Among 13 crystals of three elements, the workflow searches for one with a minimum direct gap of 2.9 eV within 0.1 eV. The minimum direct gap is obtained from LDA calculations in Quantum ESPRESSO, one candidate at a time.

Previous calculations have determined the formation energy of each candidate. These values are collected in the table below.

```
candidate     structure  formation energy (eV/atom)
LiNbO3             C2/m                       -2.85
ZnPbSe2           P-4m2                       -0.36
ZnCd2Te3          I-4m2                       -0.34
WMoO6              Imma                       -2.34
MgSiO3             Pbcn                       -3.19
HfTiO4           Pmc2_1                       -3.48
MgPbSe2             R3m                       -0.70
YAlO3              P3m1                       -3.38
Ga6As5P            P3m1                       -0.32
ZrSiO4             Cmmm                       -3.26
MgHgSe2            P3m1                       -0.69
NbCoSi     half-Heusler                       -0.72
ZnGa2O4          spinel                       -2.11
```

The choice of candidates is guided by earlier results for crystals of three elements: there, a higher formation energy mostly comes with a smaller minimum direct gap.

The first calculation is for ZnPbSe2. Its minimum direct gap comes out as 1.0 eV. The last result falls short of the target, so ZnGa2O4 is calculated next, with a lower formation energy of -2.11 eV/atom. It gives 2.9 eV. That meets the target of 2.9 eV within the tolerance, and the search stops after two runs.